A crystal with a longitudinal speed of sound of 3.77 km/s within 0.10 km/s is sought among 13 crystals that contain zinc. The calculations, performed one candidate at a time, employ PBEsol in VASP. The volume per atom of each candidate, known from earlier calculations, is listed below.

| candidate | structure | volume per atom (Å³) |
|---|---|---|
| Zn6Se5S | P31m | 21.86 |
| MgZn2S3 | P3m1 | 20.28 |
| ZnBeTe2 | P3m1 | 24.98 |
| Zn3CdTe3Se | Pmm2 | 27.97 |
| Li2Zn2SbP | P-4m2 | 17.96 |
| Zn3CdHgSe5 | Imm2 | 24.74 |
| ZnSO4 | F-43m | 19.68 |
| MgZn5S6 | Pmm2 | 19.76 |
| Rb4ZnP2 | R-3m | 37.13 |
| ZnAlPS | R3m | 19.83 |
| Zn2HgSe2S | I-4m2 | 23.28 |
| ZnAl2O4 | spinel | 9.48 |
| MgZn2CdS4 | R3m | 21.39 |

As earlier results for crystals that contain zinc show, candidates whose volume per atom is larger usually have a longitudinal speed of sound that is lower. The search is steered by this trend.

The first candidate is Zn2HgSe2S, with a calculated longitudinal speed of sound of 3.92 km/s.

With the result too high, Zn3CdHgSe5 is selected for its larger volume per atom (24.74 Å³). Its calculated value is 3.83 km/s.

Its result meets the target of 3.77 km/s, so this is the crystal that was looked for.